A screen of crystals of space group C2/m for a given refractive index

The question here is which of the 12 crystals of space group C2/m comes to a refractive index of 3.075, to within 0.060. Calculations are done one candidate at a time, with PBE in Quantum ESPRESSO 7.5.

Earlier calculations give the following values of band gap for the candidates:

```
candidate,band gap (eV)
Na2CO3,3.8
CaV2O6,2.7
YAlN2,2.0
Y2ScInN4,1.0
SiGe3O8,1.9
Y3InN4,1.1
Sc3AlGa2N6,1.3
Rb4PdPtC4,1.3
MgH4Cl2O2,5.3
MgV2O6,2.4
Hf3SiO8,2.8
HfSi3O8,3.5
```

Among crystals of space group C2/m, a larger band gap has mostly gone with a lower refractive index in earlier results. The search used this as a guide. The search begins with Na2CO3, whose refractive index comes out at 1.528. As the result falls short of the target, the next candidate has a smaller band gap. Y2ScInN4 (1.0 eV) yields 3.063. This crystal meets the target within the tolerance, and the search finished after two runs.